## Which biaxial strain in the (100) plane sets the mean nearest-neighbour distance of ZrSnSe2S2 (Pm) to a given value

Target: mean nearest-neighbour distance of ZrSnSe2S2 (Pm) equal to 2.6052 Å within 0.0010 Å, varying biaxial strain in the (100) plane. Method PBE+D3(BJ), code GPAW 26.7.0. The setting can only take the values 0, +1.2, +2.4 and +3.6 %.

The initial calculation at 0 % gives 2.5811 Å.

The value so far is too low. Since stretching a crystal usually moves its atoms apart, the next setting to try is +2.4 %, which gives 2.5993 Å.

Fitting a line through the last two results puts the target near +3.2 %. I ran the nearest setting, +3.6 %: 2.6049 Å.

That is within the tolerance of the target, so the search stops here after three runs.